Determination of the share of Sn replaced by Pb at which Ge2Sn3C (I-4m2) attains a specified volume per atom

Calculations with PBEsol in VASP are used to establish the share of Sn replaced by Pb that gives Ge2Sn3C (I-4m2) a volume per atom of 25.730 Å³, to within 0.200 Å³. Calculations are available only at the settings 0, 16.7, 66.7, 83.3 and 100 %.

The initial run is carried out at 16.7 % and gives 24.338 Å³. Too low a value is obtained, and with one run alone the direction cannot be judged. A second run at 0 % gives 23.832 Å³. From a straight line through the two latest points, the target is expected at about 63 %. A run at 66.7 %, the nearest possible setting, gives 25.718 Å³. The result agrees with the target, 25.730 Å³, to within the tolerance. The search is therefore stopped.

A complete record of the runs, arranged in the order of execution, is given in the table below.

```
share replaced (%)  volume per atom (Å³)
16.7                              24.338
0                                 23.832
66.7                              25.718
```